The goal is a mean nearest-neighbour distance of 2.607 Å for ZrSnSe2S2 (Pm), within 0.001 Å. We look for the biaxial strain in the (100) plane that gives it. The runs use PBE+D3(BJ) in VASP 6.6.1. The catch is that runs exist for 0, +1.2, +2.4 and +3.6 % and for nothing in between.

We start at +1.2 %. The result is 2.592 Å. The value came out too low. What we know is that stretching a crystal usually moves its atoms apart. So +2.4 % is the sensible next step. It gives 2.603 Å. The value improved but has not reached the target. So we continue to +3.6 %, which gives 2.608 Å. That is close enough to the target. The search took three runs.